Among 9 films with (11-20) faces, we look for one with an electron affinity of 3.692 eV, to within 0.040 eV. Calculations use PBE+D3(BJ) in CP2K 2026.2, one candidate per run. The geometries were taken from an earlier relaxation with LDA. The candidates and their band gap, as found in earlier calculations, are these:

| candidate | crystal structure | film | band gap (eV) |
|---|---|---|---|
| Cd2TeS(11-20) | P3m1 | 6.5 Å | 1.94 |
| ZnTe(11-20) | wurtzite | 6.4 Å | 1.95 |
| Hg3TeS2(11-20) | P3m1 | 8.5 Å | 0.74 |
| LiBSe2(11-20) | P3m1 | 8.8 Å | 1.27 |
| ZnSiN2(11-20) | R3m | 9.1 Å | 1.19 |
| Al4C3(11-20) | R-3m | 8.3 Å | 0.94 |
| GaInSb2(11-20) | R3m | 4.4 Å | 1.07 |
| La2AlGaO6(11-20) | R-3 | 8.1 Å | 3.34 |
| Hg2TeSe(11-20) | P3m1 | 6.6 Å | 1.14 |

The choice is guided by earlier results for films with (11-20) faces, where a larger band gap mostly went along with a smaller electron affinity.

1. Candidate one: Hg3TeS2(11-20). Result: 4.385 eV.
2. That result is too high, so a crystal with a larger band gap comes next: Cd2TeS(11-20), whose band gap is 1.94 eV. It gives 3.610 eV.
3. That's too low, so next is a crystal with a smaller band gap: LiBSe2(11-20), at 1.27 eV. It gives 3.164 eV.
4. The result for LiBSe2(11-20) moved away from the target, against the rule of thumb, so the band gap is not all that counts. The search goes on. Because the result is too low, Al4C3(11-20) is calculated next. Its band gap of 0.94 eV is smaller, and it yields 3.693 eV.

This is the crystal we were looking for, so the search ends here.